**Target density search in crystals of two elements**

Among 10 crystals of two elements, we look for a density of 3.41 g/cm³, to within 0.20 g/cm³, running PBE in VASP 6.6.1 for one candidate after another.

For guidance, the known mean atomic mass of each candidate appears in the following table.

```
candidate   structure  mean atomic mass (u)
BaSn5          P6/mmm                   122
B2Te3           P-62m                    81
GaAs2           P-6m2                    73
Cs3Ta      Cu3Au type                   145
LiF            P3_121                    13
TiAl           P6/mmm                    37
SnAs        rock salt                    97
KI          CsCl type                    83
Ag3Sb2         P6/mmm                   113
Al3H2            R-3m                    17
```

Among crystals of two elements, earlier results show that a higher mean atomic mass mostly goes with a higher density, and the choice follows this.

For BaSn5, the first candidate, the density is 6.63 g/cm³.

That is too high, so a crystal with a lower mean atomic mass is next: TiAl, whose mean atomic mass is 37 u. It gives 3.42 g/cm³.

The search ends here, after two runs: this crystal meets the target, 3.41 g/cm³.